### Looking among crystals that contain oxygen for one with a given volume per atom

The question is which of 14 crystals that contain oxygen has a volume per atom of 11.1 Å³, within 0.1 Å³. The volume per atom is calculated with PBEsol in Quantum ESPRESSO, one candidate at a time. Already known for every crystal is the mean atomic mass, given in the table below.

```json
[
  {"candidate": "AlInGeSnO6", "structure": "R3", "mean atomic mass (u)": 43},
  {"candidate": "WSnO5", "structure": "C2", "mean atomic mass (u)": 55},
  {"candidate": "Li8SnO6", "structure": "R-3", "mean atomic mass (u)": 18},
  {"candidate": "BaSr2Ti3O9", "structure": "Cmmm", "mean atomic mass (u)": 40},
  {"candidate": "Cu2As2O7", "structure": "C2/m", "mean atomic mass (u)": 35},
  {"candidate": "SrTaSbO6", "structure": "F-43m", "mean atomic mass (u)": 54},
  {"candidate": "LiTaO3", "structure": "R-3", "mean atomic mass (u)": 47},
  {"candidate": "Zn2PHO5", "structure": "P-1", "mean atomic mass (u)": 27},
  {"candidate": "RbLiTa2O6", "structure": "Pmm2", "mean atomic mass (u)": 55},
  {"candidate": "CsNb2TlO7", "structure": "P4/mmm", "mean atomic mass (u)": 58},
  {"candidate": "NaFeO2", "structure": "R-3m", "mean atomic mass (u)": 28},
  {"candidate": "Si4GeSnO12", "structure": "C2", "mean atomic mass (u)": 28},
  {"candidate": "ScGaO3", "structure": "Cm", "mean atomic mass (u)": 33},
  {"candidate": "La2NiSnO6", "structure": "P4/mmm", "mean atomic mass (u)": 55}
]
```

The choice is guided by a trend seen in earlier results for crystals that contain oxygen: a higher mean atomic mass mostly goes with a larger volume per atom.

I began with Li8SnO6 and got a volume per atom of 8.7 Å³. To bring the value up, BaSr2Ti3O9 is next, as its mean atomic mass is higher (40 u). The result is 12.1 Å³. With the last result too high, ScGaO3 follows (mean atomic mass 33 u, which is lower), and it gives 11.1 Å³. With that, the search is over, since this crystal meets the target within tolerance.